The task was to find the strain along [0001] under uniaxial stress that brought the minimum direct gap of GaInO3 (R32) to 2.49 eV, within 0.01 eV. Calculations were done with r2SCAN in VASP 6.6.1. Runs were possible only at -1.5, -0.75, 0, +0.75 and +1.5 %.

Starting at −1.5 %, we obtained 2.56 eV. With the first run at one end of the range and its value too high, the remaining settings all lay on one side. We ran −0.75 % next and obtained 2.53 eV.

From a straight line through the last two points, the target lay at about +0.25 %. The run at 0 %, the nearest setting, gave 2.49 eV. That result lay close enough to the target of 2.49 eV, so no further runs were made.

All runs are collected in the following table in the order they were carried out.

<table>
<tr><th>strain (%)</th><th>minimum direct gap (eV)</th></tr>
<tr><td>−1.5</td><td>2.56</td></tr>
<tr><td>−0.75</td><td>2.53</td></tr>
<tr><td>0</td><td>2.49</td></tr>
</table>